This search seeks the biaxial strain in the (001) plane for which the minimum optical phonon frequency of TiNiSn (half-Heusler) equals 204 cm⁻¹ within 1 cm⁻¹. All runs are PBE calculations in GPAW. Only the settings 0, +0.75, +1.5 and +2.25 % are available for calculation.

A first calculation at 0 % gives 216 cm⁻¹. A value that is too high at the end of the range leaves only one direction open. This was the case for the first run. The next run used +1.5 %. The calculation gave 203 cm⁻¹. The deviation from 204 cm⁻¹ is within the tolerance. In total, the search took two runs. Exactly 204 cm⁻¹ corresponds to about +1.385 % when interpolated between the runs.